This search goes through 10 films with (0001) faces that contain tin to find one with a density of states near the Fermi level of 0.38 states/eV per atom, within 0.02 states/eV per atom. The density of states near the Fermi level is calculated for one candidate at a time, using PBEsol in SIESTA 5.4.2. For each candidate, the mean nearest-neighbour distance is already known from earlier calculations:

```
candidate                           film  mean nearest-neighbour distance (Å)
Hf5Ga4Sn6(0001)  13 Å, Ga at the surface                                2.858
Hf5Si4Sn6(0001)  13 Å, Si at the surface                                2.774
Mg3Sn(0001)      13 Å, Mg at the surface                                3.104
Mg9Cd6Sn5(0001)  13 Å, Cd at the surface                                3.093
Hf5Sn6Pb4(0001)  13 Å, Pb at the surface                                2.951
CrSn2(0001)      10 Å, Cr at the surface                                2.835
CrMoSn4(0001)    10 Å, Mo at the surface                                2.794
Mg9Zn6Sn5(0001)  13 Å, Zn at the surface                                2.900
HfSn2(0001)      13 Å, Sn at the surface                                2.953
CrWSn4(0001)      10 Å, W at the surface                                2.796
```

Earlier results for films with (0001) faces that contain tin show that those with a larger mean nearest-neighbour distance mostly have a lower density of states near the Fermi level. We use that to pick the next candidate.

First up is CrSn2(0001), with a density of states near the Fermi level of 0.77 states/eV per atom. That is too high, so we pick a crystal with a larger mean nearest-neighbour distance next: Mg3Sn(0001), whose mean nearest-neighbour distance is 3.104 Å. It gives 0.39 states/eV per atom. So this crystal matches within the tolerance, and the search stops here.